The aim is to find, among 15 crystals that contain cobalt, a crystal whose density is 9.697 g/cm³ within 0.300 g/cm³. Each candidate is calculated in turn with MACE-MPA-0 in MACE.

Below, each candidate is listed with its known mean atomic mass.

```
candidate            mean atomic mass (u)
Co2NiCu3 (P-3m1)                    61.20
Fe2CoPd (P4/mmm)                    69.26
CdCo2Hg (Heusler)                  107.72
TiAl4Co2Mo (Pmm2)                   46.20
FeCo2Pt3 (Pmmm)                    126.49
Co2Ir (CdI2 type)                  103.36
AlCoAg (I4mm)                       64.59
Al8CoCu3 (C2)                       38.79
MnFeCoNi2 (Pm)                      57.42
Zr4CoCu (I422)                      81.23
FeCoNi9Pt (P4mm)                    69.84
CoSi2 (P6/mmm)                      38.37
FeCoPd2 (I-4m2)                     81.90
Ti2CoNiSi2 (Pmn2_1)                 44.92
CaCo2Ge2 (I4/mmm)                   60.64
```

Earlier results for crystals that contain cobalt show that those with a higher mean atomic mass mostly have a higher density. This guides the choice among the candidates.

The first candidate is CaCo2Ge2, with a density of 6.160 g/cm³. Too low a result calls for a higher mean atomic mass. The candidate FeCoPd2, at 81.90 u, gives 9.888 g/cm³. FeCoPd2 meets the target with 9.888 g/cm³ after two runs.